Among 12 crystals of three elements, we look for a mean nearest-neighbour distance of 2.7902 Å within 0.0300 Å. Candidates are run one after another, with revPBE+D3 in GPAW.

The table lists the known mean atomic mass of every candidate.

| candidate | mean atomic mass (u) |
|---|---|
| AgBiS2 (R-3m) | 95.24 |
| Zn4SeS3 (P3m1) | 54.58 |
| K2TeCl6 (Fm-3m) | 46.50 |
| SiPbC2 (P6_3mc) | 64.83 |
| GaSBr (Pmmn) | 60.56 |
| AlBP2 (P-4m2) | 24.93 |
| Cu2NF (P-4m2) | 40.02 |
| GaAlN2 (Pmc2_1) | 31.18 |
| SiSnC2 (P6_3mc) | 42.70 |
| AgAsS2 (R-3m) | 61.73 |
| AlB3P4 (P-43m) | 22.91 |
| Ga2SeS (P6_3mc) | 62.62 |

Earlier results for crystals of three elements show that a higher mean atomic mass mostly goes with a larger mean nearest-neighbour distance. This guides the choice. We calculate SiPbC2 first and get 1.9774 Å. That falls short. A higher mean atomic mass should help, so we take AgBiS2 with 95.24 u. It yields 2.8034 Å. That is the crystal we were after. The search ends.